### Sheets that contain platinum: finding a crystal by its ionisation energy

Here the target is an ionisation energy of 6.76 eV, within 0.06 eV. There are 10 sheets that contain platinum to choose from. We work through them one at a time with HSEsol in VASP. Structural relaxation was done first, with PBEsol, not with the method used for the values here.

Each candidate's band gap is already known from earlier work. Here they are.

```
candidate   band gap (eV)
PtS2                  2.6
PtSnSe2S2             1.5
ZrPtSnSe6             1.4
Pt3SnS8               2.3
PtSnSe4               1.5
PtSnTeSeS2            0.8
PtSnS4                2.1
PtSe2                 2.0
Hf4PtSnS12            2.1
PtTe2                 1.1
```

We use a rule from earlier results for sheets that contain platinum. A larger band gap usually comes with a higher ionisation energy. This guides the choice.

Pt3SnS8 comes first. Its ionisation energy is 6.88 eV. The result is above the target. We move to PtSnS4, with a smaller band gap of 2.1 eV. Its result is 6.76 eV. This crystal meets the target of 6.76 eV. The search is complete.